At which biaxial strain in the (11-20) plane does the density of NiAs (NiAs type) come to 7.66 g/cm³, within 0.01 g/cm³? Calculations with PET-OMat-S in UPET answer this. Only the settings -1, 0, +1 and +2 % can be used for the calculations.

The first run, at 0 %, gives 7.72 g/cm³. The value so far is too high. Since stretching a crystal usually lowers its density, the next run moves to +2 %, which gives 7.59 g/cm³. A linear estimate from the last two runs puts the target at about +0.9 %. We run the nearest available setting, +1 %, and get 7.65 g/cm³. That result is close enough to 7.66 g/cm³, and the search stops.